A search was made among 8 crystals of space group P-6m2 for a density of 18.21 g/cm³, within 0.30 g/cm³, with each candidate calculated in turn using LDA in VASP 6.6.1.

The mean atomic mass of each candidate was already known and is listed in the following table.

```
candidate  mean atomic mass (u)
MnBN2                     23.44
TaMoC2                    75.23
Rb3ICl2                   75.70
AgAu2Pt                  174.22
TiIn2NiO6                 43.22
TiNbC2                    41.20
Nb3Cr2N5                  45.27
Lu2YGaO6                  60.46
```

Earlier work on crystals of space group P-6m2 had shown a general tendency for a higher mean atomic mass to accompany a higher density, and the search followed this tendency.

The search began with Rb3ICl2, which gave a density of 3.47 g/cm³. As the value fell short of the target, the next candidate was AgAu2Pt, whose mean atomic mass was higher at 174.22 u. The result was 18.10 g/cm³. This crystal matched the target of 18.21 g/cm³, and the search ended after two runs.